For Na2O (antifluorite), we search for the pressure at which the minimum direct gap equals 3.009 eV within 0.040 eV. All runs use PBE+D3(BJ) in GPAW 26.7.0. Only 0, 5, 10 and 15 GPa are available as settings for the runs.

We begin with 10 GPa. The result is 2.752 eV. This falls short of the target, and one point cannot tell the direction. A second run at 0 GPa gives 2.143 eV. The linear estimate from the last two runs points to about 14.2 GPa. We run at 15 GPa, the closest available setting, and obtain 2.986 eV. This matches the target 3.009 eV within the tolerance, so no further run is needed. The search uses three runs.